Finding the biaxial strain in the (010) plane that gives SiSnSe4 (C2) the wanted minimum direct gap

The question here is what biaxial strain in the (010) plane brings the minimum direct gap of SiSnSe4 (C2) to 1.738 eV, to within 0.010 eV. Calculations with HSE06@PBE in GPAW 26.7.0 answer it. The geometries used here were relaxed with PBEsol first. Calculations were possible at -4.5, -3, -1.5 and 0 %, and at no other settings.

The first calculation, at 0 %, gives 1.779 eV. The value from the first run is too high, and that run used the end setting of the range. So the only settings worth trying are on the opposite side. With -3 % the result is 1.666 eV. A straight line through the last two runs reaches the target at about -1.1 %. The nearest available setting is -1.5 %, which gives 1.734 eV. That is within the tolerance, so the search stops here.